**Searching crystals of space group P2/m that contain tungsten for a target mean nearest-neighbour distance**

Which of 12 crystals of space group P2/m that contain tungsten has a mean nearest-neighbour distance of 2.681 Å, to within 0.020 Å? We calculate the mean nearest-neighbour distance one candidate at a time with MACE-MPA-0 in MACE 0.3.16.

Each candidate's mean atomic mass is available in advance, as listed below.

| candidate | mean atomic mass (u) |
|---|---|
| W3MoSi8 | 72.68 |
| CrAgWS4 | 67.42 |
| WMo3 | 117.92 |
| HfWTe2Se2 | 129.25 |
| Hf2TiWN4 | 80.59 |
| Nb5W | 108.06 |
| WMo5 | 110.60 |
| Ta5W | 181.43 |
| WMo7 | 106.94 |
| AgW3 | 164.85 |
| ZrWMo2N4 | 65.37 |
| NaCrWS4 | 55.30 |

The choice is guided by a trend seen in earlier results for crystals of space group P2/m that contain tungsten: a higher mean atomic mass mostly means a larger mean nearest-neighbour distance. The first candidate is Ta5W, and its mean nearest-neighbour distance comes out as 2.827 Å. Since the value is too high, we move to HfWTe2Se2, which has a lower mean atomic mass (129.25 u). The result is 2.664 Å. So this is the crystal that matches the target of 2.681 Å, and the search ends.